## Finding the biaxial strain in the (10-10) plane that gives ZnGeN2 (R-3m) the wanted minimum direct gap

Goal: the biaxial strain in the (10-10) plane that brings the minimum direct gap of ZnGeN2 (R-3m) to 0.926 eV, within 0.020 eV. Each run is a calculation with PBEsol in FLEUR. Runs are possible only at the following settings: 0, +0.5, +1 and +1.5 %.

At 0 % the result is 1.035 eV. The value from the first run, taken at an end of the range, was too high. The settings left to try all lie on the same side of it. Of these, +1 % is next, with a result of 0.921 eV. That is close enough to the target of 0.926 eV, and the search stops after two runs. Between the runs, an interpolation puts the exact value of 0.926 eV at about +0.956 %.